My aim in this section is to find the pressure at which TiCu3O4 (P2/m) attains a lattice parameter b of 2.941 Å, to within 0.001 Å. The calculations were done with r2SCAN, using VASP. Calculations are available only at the following settings: 0, 1.5, 3 and 4.5 GPa.

I started the search at 0 GPa, where the value comes out as 2.960 Å. It is known that pressure usually shortens the lattice parameters. With the current value too high, this points me towards 3 GPa, where the result is 2.941 Å. This meets the target of 2.941 Å within the tolerance, which concludes the search.